## A crystal with the chosen density of states near the Fermi level among films that contain nickel

Goal: a density of states near the Fermi level of 0.35 states/eV per atom, within 0.03 states/eV per atom, among 16 films that contain nickel. The density of states near the Fermi level comes from r2SCAN calculations in VASP, one candidate at a time.

Below, the candidates are listed with their mean nearest-neighbour distance, taken from earlier calculations.

| candidate | crystal structure | film | mean nearest-neighbour distance (Å) |
|---|---|---|---|
| Zr2Ni(101) | I4/mcm | 10.0 Å | 2.625 |
| Ni2Cu5(100) | C2/m | 8.2 Å | 2.446 |
| NiAs2(001) | Pnnm | 7.1 Å | 2.271 |
| KNi2Sb2P2(100) | Immm | 6.3 Å | 2.397 |
| NiS(11-20) | R3m | 9.4 Å | 2.194 |
| AlGaNi2(110) | Heusler | 6.1 Å | 2.437 |
| Ni2SiGe(010) | Pmc2_1 | 5.6 Å | 2.259 |
| NiPtGe2(100) | Pmn2_1 | 3.6 Å | 2.462 |
| Al3Ni2Ru(100) | Cmmm | 8.1 Å | 2.465 |
| AlNi(100) | C2/m | 21.4 Å | 2.430 |
| Al2NiRh(110) | P4/mmm | 6.2 Å | 2.478 |
| NiPtSiGe(010) | P2_1/m | 3.5 Å | 2.272 |
| NiPtRu2(110) | Pmmm | 8.7 Å | 2.512 |
| HfNi2Sb(10-10) | P6_3/mmc | 10.8 Å | 2.483 |
| HfNiGe2(100) | Pmn2_1 | 3.9 Å | 2.400 |
| HfAlNi(10-10) | P-62m | 5.9 Å | 2.509 |

For films that contain nickel, those whose mean nearest-neighbour distance is larger have mostly had a density of states near the Fermi level that is higher as well, according to earlier results. That guides which candidate comes next. The calculation for AlGaNi2(110), the first candidate, gives 0.50 states/eV per atom. Since the value is too high, a smaller mean nearest-neighbour distance is needed. KNi2Sb2P2(100) has 2.397 Å and gives 0.57 states/eV per atom. The result for KNi2Sb2P2(100) moved away from the target, against the rule of thumb, so mean nearest-neighbour distance is not all that matters. The search continues. Since the value is too high, a smaller mean nearest-neighbour distance is needed. NiPtSiGe(010) has 2.272 Å and gives 0.33 states/eV per atom. The search is complete after three runs, since this crystal is the one that was looked for.